Among 12 crystals that contain magnesium, we search for one whose volume per atom equals 14.0 Å³ to within 0.6 Å³. Each candidate is calculated in turn with SevenNet-0 in SevenNet. For every candidate, the mean atomic mass is known in advance and is given in the following table.

```
candidate       structure  mean atomic mass (u)
Ca2MgAsN           P4/mmm                 38.68
MgCd3S4            P2_1/m                 61.22
Mg3As2              P-3m1                 44.55
MgMnO3                R-3                 25.45
Mg3ZnCd2Se3S3        P31m                 58.02
MgPbSe2              R-3m                 97.36
MgZnIN                R3m                 57.65
Mg3ScAl3In2O12         Cm                 29.54
Mg3ZrHf2O9         P4/mmm                 44.34
CaMg2CdS4              Cm                 41.17
Mg2CdAg           Heusler                 67.22
Mg2GeSnO6            C2/m                 33.59
```

Among crystals that contain magnesium, a higher mean atomic mass has mostly gone together with a larger volume per atom in earlier results, and the search makes use of this.

The first candidate is Mg2CdAg, and its volume per atom comes out as 19.9 Å³. Since the value is too high, we move to a crystal with a lower mean atomic mass, namely Mg3As2 at 44.55 u. Its result is 21.7 Å³. For Mg3As2, the value moved the wrong way despite its mean atomic mass, which shows that other factors play a part. The search goes on. Being above the target, this result leads us to MgMnO3, which has a lower mean atomic mass of 25.45 u. The calculation returns 10.1 Å³. A straight line through the last two results puts the target at a mean atomic mass of about 31.87 u. Among the remaining candidates, Mg2GeSnO6 comes nearest, at 33.59 u, and it gives 10.4 Å³. That falls short of the target, which points to a higher mean atomic mass. The next candidate is Mg3ZrHf2O9 (44.34 u), and it yields 13.7 Å³. That crystal meets the target within the tolerance, so the search concludes here, having taken five runs.